Our task is to find the pressure at which MgNi3C (Pm-3m) has a product of resistivity and mean free path of 11.34 ×10⁻¹⁶ Ω m², within 0.03 ×10⁻¹⁶ Ω m². We shall do this by running PBE calculations in VASP. Only the following settings are available for the runs: 0, 3, 6, 9 and 12 GPa.

Our first calculation is at 0 GPa. The result is 11.48 ×10⁻¹⁶ Ω m². Our first run sat at one end of the range of settings, and the value it gave was too high. The only way forward is towards the other end, so we try 6 GPa next and obtain 11.12 ×10⁻¹⁶ Ω m². Using a linear estimate based on the last two runs, the target should lie at about 2.3 GPa. We try 3 GPa, the nearest available setting, which gives 11.32 ×10⁻¹⁶ Ω m². That is close enough to the target of 11.34 ×10⁻¹⁶ Ω m², and we can stop.